**Which of the crystals of three elements has the wanted elastic constant C11?**

Using PBE calculations in the unnamed plane-wave code, one crystal at a time, we look among 8 crystals of three elements for an elastic constant C11 of 126 GPa, within 20 GPa. For each candidate, the volume per atom has been calculated before, and we gather these values in the table below.

```
candidate,volume per atom (Å³)
GaInSe3 (R-3),24.467
Cr3InN4 (Pm-3m),10.260
Sc3Ga5N8 (P3m1),12.835
CaRuO3 (cubic perovskite),12.046
B2PN (P-4m2),8.777
HfNbC2 (P4/mmm),11.873
Ge3Sn3As8 (R3),26.103
Si2Ge3Sn (I-4m2),24.362
```

For crystals of three elements, earlier results indicate that volume per atom and elastic constant C11 mostly run against each other. A larger volume per atom tends to mean a smaller value of elastic constant C11, and we let this steer the search.

1. For GaInSe3, our first candidate, the result is 92 GPa.
2. That falls short, so we pick a candidate with a smaller volume per atom, namely Si2Ge3Sn (24.362 Å³), which yields 129 GPa.

The result meets the condition, so this is the crystal sought, found after two runs.